The aim is to find the biaxial strain in the (010) plane for which BaTiO3 (Amm2) has a volume per atom of 12.9 Å³, to within 0.1 Å³. Calculations with PBEsol, carried out in VASP 6.6.1, serve this purpose. Results can be obtained at -1, 0, +1 and +2 %, and at no other settings.

At −1 %, the first run produces a value of 12.6 Å³. It is known that stretching a crystal usually gives it more volume. As the value at this stage is too low, the search proceeds to 0 %, which gives 12.8 Å³. With this result the target of 12.9 Å³ is met within the tolerance, and the search is complete.